Using VASP with PBE, we calculate the density of 11 crystals of three elements, one at a time, looking for a value of 3.147 g/cm³ within 0.300 g/cm³.

For every candidate, the mean atomic mass is already known and is given in the following table.

\begin{tabular}{lrr}
\hline
candidate & structure & mean atomic mass (u) \\
\hline
CsNa4Mg3 & Pmmm & 37 \\
LiTbBr3 & P4mm & 81 \\
La2SnO4 & I4mm & 66 \\
W2B2O & P-3m1 & 81 \\
SrAlO & P6\_3mc & 44 \\
BeSn2S3 & Pm & 57 \\
Zn5BiO & P4 & 79 \\
Sc4InSb & F-43m & 69 \\
RbTaTl2 & P6\_3/mmc & 169 \\
CaGeF4 & Immm & 31 \\
ScAl3As4 & P-6m2 & 53 \\
\hline
\end{tabular}

For crystals of three elements, previous calculations suggest that the mean atomic mass and the density tend to rise together. We choose the next candidate on that basis.

Our first candidate, CsNa4Mg3, gives 1.667 g/cm³. To bring the value up, we pick a crystal with a higher mean atomic mass: ScAl3As4, at 53 u. This gives 2.950 g/cm³. This crystal meets the requirement, so no further candidates need to be checked.